### Target volume per atom within crystals that contain iodine

Which of these 12 crystals that contain iodine has a volume per atom of 58.952 Å³, give or take 1.000 Å³? We work through them one by one with r2SCAN runs in VASP.

The mean atomic mass of each candidate is already known:

| candidate | structure | mean atomic mass (u) |
|---|---|---|
| CsI | rock salt | 129.9 |
| MgI2 | fluorite | 92.7 |
| CsSnI3 | cubic perovskite | 126.5 |
| NaMgI3 | cubic perovskite | 85.6 |
| H2CI2 | Fmm2 | 53.6 |
| NaGeI3 | cubic perovskite | 95.3 |
| NaI | I4/mmm | 74.9 |
| NaSnI3 | cubic perovskite | 104.5 |
| H3C5I2N | Fmm2 | 30.1 |
| CsI | NiAs type | 129.9 |
| K2IF | R-3m | 56.0 |
| MgI2 | CdI2 type | 92.7 |

Among crystals that contain iodine, a higher mean atomic mass mostly goes with a larger volume per atom in earlier results. We use that to guide the choice.

NaSnI3 goes first and gives 47.701 Å³.

That falls short. Trying a higher mean atomic mass with CsI (rock salt) (129.9 u) gives 59.551 Å³.

So this crystal is the one the search was after. Done after two runs.